Target: band gap = 3.501 eV ± 0.200 eV. Candidates: 9 crystals of space group C2. Method: PBEsol in ABINIT, one candidate per run. The geometries were taken from a prior relaxation with PBE.

Values of mean atomic mass, already known for all candidates, are as follows.

| candidate | mean atomic mass (u) |
|---|---|
| Li2TaNbO6 | 38.37 |
| Ag4SiCO6 | 47.30 |
| Au2BiAsO8 | 67.15 |
| In4SeS5 | 69.86 |
| Li4SiCO6 | 13.65 |
| TiSi2O6 | 22.23 |
| Ti2SiO6 | 24.42 |
| ZrWS4 | 67.22 |
| YScSi2O7 | 27.46 |

Among crystals of space group C2, a higher mean atomic mass has in earlier results mostly gone with a smaller band gap. The choice of candidates follows this rule.

Run 1: Ag4SiCO6, 0.631 eV. The value is below the target, which calls for a lower mean atomic mass. Li4SiCO6, at 13.65 u, gives 3.580 eV. This crystal is the one sought, and the search ends after two runs.